**Finding the biaxial strain in the (010) plane at which NbW2Mo3 (Cmm2) reaches a target in-plane stress**

We look for the biaxial strain in the (010) plane that brings the in-plane stress of NbW2Mo3 (Cmm2) to -16.318 GPa (tolerance 1.000 GPa), calculating with r2SCAN in VASP. Calculations can be done at -3, -1.5, +1.5 and +3 % and at no other setting.

Run one is at -1.5 % and yields -7.708 GPa. So far the result is too high. We know that more stretching needs more tensile stress. That points to -3 %, which gives -16.243 GPa. Good enough. The search is finished.